The aim here is to identify, among 10 crystals of four elements, a crystal whose longitudinal speed of sound equals 3.841 km/s within 0.100 km/s. Candidates are calculated one after another with PET-OMAD-S in UPET.

Earlier calculations provide the volume per atom for every candidate, as given in the following table.

| candidate | structure | volume per atom (Å³) |
|---|---|---|
| Zn3CdSe3S | R3m | 22.891 |
| CuAuPdSn2 | P3m1 | 18.622 |
| Mg4Cu4Sn3Sb | P-43m | 19.372 |
| NbZn2BiN4 | Pm | 13.071 |
| PdPt2IrSi4 | Pm | 14.553 |
| Sc2AlInN4 | P2/m | 10.841 |
| Sc4AlGa3N8 | Pm | 12.418 |
| Ga2In2SbAs3 | Pmm2 | 26.827 |
| Al5Ga2As6P | Cm | 22.476 |
| Cu2ZnSnSe4 | I-42m | 22.625 |

For crystals of four elements, earlier results suggest that a larger volume per atom usually accompanies a lower longitudinal speed of sound, and the candidates are chosen with this in mind.

The first calculation, for NbZn2BiN4, gives a longitudinal speed of sound of 5.115 km/s. Since the value exceeds the target, the next candidate should have a larger volume per atom. The choice falls on CuAuPdSn2 (18.622 Å³), which gives 3.453 km/s. Being too low, this value points to a crystal with a smaller volume per atom. PdPt2IrSi4, with 14.553 Å³, is calculated next and gives 5.091 km/s. The search concluded without a result after three runs. Taken together with the guiding criterion, the computed values indicate a volume per atom between 14.553 Å³ and 18.622 Å³ for the sought crystal, but no untried candidate lies within that range. Of the crystals studied, CuAuPdSn2 came nearest, with 3.453 km/s.